At which share of S replaced by Se does the mean nearest-neighbour distance of CdZnS2 (P-4m2) come to 2.46 Å, to within 0.01 Å? Calculations with PET-OMat-S in UPET are used to find out. Calculations are available only at the following settings: 0, 25, 50, 75 and 100 %.

At 25 %, the calculated value is 2.44 Å.

The result falls short of the target. A second run at 50 %, needed to establish the direction, yields 2.46 Å. The deviation from the target is within the tolerance, which ends the search.